The goal is to find the biaxial strain in the (100) plane at which the strain normal to the plane for CuSnH12N2O6 (P-1) comes to -0.685 %, within 0.100 %. I ran r2SCAN+D3(BJ) calculations in VASP 6.6.1 at several settings. We can only run at -3, -1.5, +1.5 and +3 %, which means the closest match among those is the best we can report.

At -1.5 %, the first calculation comes out at 0.795 %. The value so far is too high. Since a crystal that is stretched in a plane usually gets thinner across it, the next setting to try is +3 %, which gave -1.286 %. Drawing a straight line through the last two results puts the target at roughly +1.7 %. The closest available setting, +1.5 %, gives -0.689 %. That's within the tolerance, so the search is done.